## Films with (001) faces: which one has the wanted surface energy

The question is which of 13 films with (001) faces has a surface energy of 1.311 J/m², within 0.080 J/m². The surface energy is calculated with r2SCAN in VASP 6.6.1, one candidate at a time. The table below lists the mean nearest-neighbour distance of each candidate. These values come from earlier calculations.

```
candidate      crystal structure    film  mean nearest-neighbour distance (Å)
SiN2(001)                   Pa-3   4.4 Å                                 1.59
ZrHfO4(001)              P-42_1m  12.9 Å                                 2.00
BaMoS4(001)               I4_1/a   4.1 Å                                 2.35
VC(001)                rock salt  22.6 Å                                 2.04
MgO(001)               rock salt  10.4 Å                                 2.09
LaGa2(001)                  Imma   4.2 Å                                 2.77
TlCl(001)              rock salt  12.7 Å                                 2.96
MgZn2(001)                  C2/c  12.1 Å                                 2.73
Pt(001)                      fcc   3.9 Å                                 2.72
TiO2(001)                   C2/m   6.3 Å                                 1.86
ZnS(001)                P4_2/mnm   7.6 Å                                 2.25
Zr2TaC2N(001)             I4/mmm  13.7 Å                                 2.20
Ti3CN2(001)               I4/mmm  19.1 Å                                 2.10
```

Earlier results for films with (001) faces show a trend. Those with a larger mean nearest-neighbour distance mostly have a lower surface energy. This trend guides the choice of candidates.

For MgO(001), the first candidate, the surface energy is 1.104 J/m². The value falls short of the target. The search moves to a smaller mean nearest-neighbour distance. ZrHfO4(001) has 2.00 Å and gives 1.921 J/m². By a straight line through the last two results, the target lies near a mean nearest-neighbour distance of 2.07 Å. The next candidate is VC(001), with 2.04 Å. It gives 1.332 J/m². This matches the target of 1.311 J/m² within the tolerance. The search ends with this crystal.